The aim is to find the biaxial strain in the (110) plane at which Si2GeSn (P-4m2) has a density of 4.378 g/cm³, to within 0.005 g/cm³. Each trial setting is calculated with LDA using VASP 6.6.1. Runs are available at -1, -0.5, 0, +0.5 and +1 % and at no other settings.

The search opens with a run at 0 %, which gives 4.363 g/cm³.
The value obtained so far is too low. Since stretching a crystal usually lowers its density, the next run uses -1 %, which gives 4.414 g/cm³.
Fitting a straight line through the last two runs, we expect the target near -0.29 %. The closest setting available is -0.5 %, and there the result is 4.388 g/cm³.
Since -0.5 % and 0 % are neighbours among the available settings and the target of 4.378 g/cm³ lies between their results, there is nothing further to try. Neither result is within the tolerance. The nearer one belongs to -0.5 %, at 4.388 g/cm³. Interpolating linearly between them, the target would be met at roughly -0.30 %.

For reference, the runs are listed below in the order in which they were made.

\begin{tabular}{lr}
\hline
strain (\%) & density (g/cm³) \\
\hline
0 & 4.363 \\
-1 & 4.414 \\
-0.5 & 4.388 \\
\hline
\end{tabular}